The density of Fe2NiSi (F-43m) should come to 7.91 g/cm³ (tolerance 0.03 g/cm³). The pressure is varied, and each setting is calculated with PBEsol in GPAW. The available settings are 0, 5, 10, 15 and 20 GPa, and no others can be run.

First run at 0 GPa: 7.56 g/cm³. Current value too low. As pressure raises the density, 5 GPa is the setting to try now. It gives 7.73 g/cm³. A straight line through the last two runs reaches the target at about 10.3 GPa. The nearest available setting is 10 GPa, which gives 7.89 g/cm³. This meets the target of 7.91 g/cm³. Search ends.